Out of 8 crystals that contain cadmium, we want one whose mean nearest-neighbour distance comes to 2.839 Å, with a tolerance of 0.030 Å. The mean nearest-neighbour distance is computed with LDA in CP2K 2026.2, one candidate after another.

The table below lists the mean atomic mass of each candidate, which is already known.

| candidate | structure | mean atomic mass (u) |
|---|---|---|
| CdAgAsO4 | Cmcm | 51 |
| Cd2IBr3 | P-6m2 | 99 |
| CdAg | CsCl type | 110 |
| Mg2Zn2CdO5 | Cm | 37 |
| ZnCdSe2 | R3m | 84 |
| CdSnAs2 | I-42d | 95 |
| MgCdPb2As4 | I-4 | 106 |
| Cd2SnTeSe2 | P3m1 | 105 |

Among crystals that contain cadmium, a higher mean atomic mass mostly goes with a larger mean nearest-neighbour distance, according to earlier results. That helps us decide which candidate to try.

First we calculate CdSnAs2 and get 2.599 Å. To bring the result up, we choose MgCdPb2As4, whose mean atomic mass of 106 u is higher. Its result is 2.615 Å. We are below the target. The next crystal, CdAg, has a higher mean atomic mass (110 u) and gives 2.844 Å. This is the crystal we were looking for, so the search stops here.